At which biaxial strain in the (001) plane does the strain normal to the plane of Si2GeO6 (C222) reach -1.958 %, within 0.200 %? Calculations with PBE in SIESTA answer this. Runs could be performed at -1.6, -0.8, +0.8 and +1.6 % and at no other settings.

A first calculation at +0.8 % gives -1.012 %. Here the value was too high, and a crystal that is stretched in a plane usually gets thinner across it. The next setting chosen on that basis was +1.6 %, giving -2.034 %. The result falls within the tolerance, which concluded the search. By interpolation, the value would be exactly -1.958 % at about +1.541 %.